The aim is to find which of 12 crystals of space group P3m1 that contain arsenic has an estimated Vickers hardness of 3.31 GPa, to within 0.20 GPa. The estimated Vickers hardness is calculated for one candidate at a time with PBEsol in VASP.

The candidates and their volume per atom, as obtained in earlier calculations, are tabulated below.

| candidate | volume per atom (Å³) |
|---|---|
| Ga6Sb2AsP3 | 23.2 |
| Al4Sb3As | 27.7 |
| In4SbAs3 | 29.8 |
| In6As5P | 27.8 |
| AlGaIn2As4 | 25.5 |
| B3SbAsP | 14.3 |
| Al2BAs2P | 19.0 |
| Ga4B2Sb3As3 | 22.4 |
| Al4Ga2As5P | 22.4 |
| AlGa2As2N | 18.3 |
| Ga3InSb3As | 28.5 |
| In2SbAs | 31.4 |

For crystals of space group P3m1 that contain arsenic, previous results indicate that the estimated Vickers hardness is mostly lower where the volume per atom is larger, and the search makes use of this.

A first calculation, for AlGa2As2N, returns 5.90 GPa. The result lies above the target. The next choice, Ga4B2Sb3As3, has a larger volume per atom of 22.4 Å³ and gives 4.87 GPa. Drawing a straight line through the two latest results gives a volume per atom of about 28.6 Å³. Ga3InSb3As, with 28.5 Å³, is the nearest of those remaining and gives 4.04 GPa. This is too high, so a crystal with a larger volume per atom comes next: In4SbAs3, whose volume per atom is 29.8 Å³. It gives 3.45 GPa. With this the search is complete after four runs: this is the crystal required.